Which of 10 crystals that contain titanium has a Young's modulus of 158.9 GPa, within 8.0 GPa? The Young's modulus is calculated with PET-OMat-S in UPET 0.3.1, one candidate at a time. The formation energy of each candidate is known from earlier calculations and is listed in the following table.

\begin{tabular}{lrr}
\hline
candidate & structure & formation energy (eV/atom) \\
\hline
TiTaNb2N4 & P4/mmm & -1.119 \\
TiMoCS & P-6m2 & -0.805 \\
Ti3Co4Ag & R-3m & -0.258 \\
Ti3NbCu2 & P4/mmm & -0.026 \\
Hf2TiMoN4 & I4/mmm & -1.399 \\
TiIrSi2 & Pmc2\_1 & -0.512 \\
Cs2BaTiS4 & P-3m1 & -1.165 \\
Ti3MoN2 & Pc & -1.112 \\
TiAlWMo & F-43m & -0.133 \\
Hf4TiB5 & Immm & -0.386 \\
\hline
\end{tabular}

Among crystals that contain titanium, those with a higher formation energy have mostly been found to have a lower Young's modulus. The choice is guided accordingly. For Ti3NbCu2, the first candidate, a Young's modulus of 64.7 GPa is calculated. As the value lies below the target, TiIrSi2 is selected, having a lower formation energy of -0.512 eV/atom. It gives 144.9 GPa. The value falls short of the target. Next, TiMoCS is chosen for its lower formation energy (-0.805 eV/atom), and 262.7 GPa is obtained. On the basis of the results obtained and the rule by which the search was guided, the wanted crystal is expected to have a formation energy between -0.805 eV/atom and -0.512 eV/atom. No untried candidate falls within this range, and the search is therefore closed without a match. The closest result, 144.9 GPa, was obtained for TiIrSi2.